Our task is to find a crystal. It should have a Young's modulus of 95 GPa, within 2 GPa. The candidates are 10 crystals that contain tin, and we calculate them one by one with PET-MAD-S 1.6 in UPET 0.3.1.

Before we start, let us look at what is known. Earlier calculations provide the mean nearest-neighbour distance of each candidate. The table lists them.

| candidate | structure | mean nearest-neighbour distance (Å) |
|---|---|---|
| SiSn3 | P-4m2 | 2.6900 |
| Si11Sn5 | Pm | 2.4413 |
| SnPb3Te4 | C2/m | 3.2335 |
| Ge2SnPb3 | P3m1 | 2.7728 |
| Ge11Sn | P3m1 | 2.4808 |
| Sn4Pb | I-4m2 | 2.8696 |
| Cu4AuSn | F-43m | 2.6089 |
| LaPd2Sn | P4/mmm | 3.0449 |
| GeSn2S3 | P-3m1 | 2.8253 |
| Sn3N4 | P31c | 2.0329 |

The mean nearest-neighbour distance is a good guide here. For crystals that contain tin, earlier results show that a larger mean nearest-neighbour distance mostly means a lower Young's modulus. We choose candidates with this in mind.

The search starts at Ge2SnPb3. There the Young's modulus is 45 GPa. This falls short of the target. Next we look for a smaller mean nearest-neighbour distance. We take Sn3N4, whose mean nearest-neighbour distance is 2.0329 Å. It yields 124 GPa. By a straight line through the last two points, the target lies near 2.3045 Å in mean nearest-neighbour distance. Si11Sn5 (2.4413 Å) is nearest and gives 96 GPa. This crystal is the one we wanted. The search ends after three runs.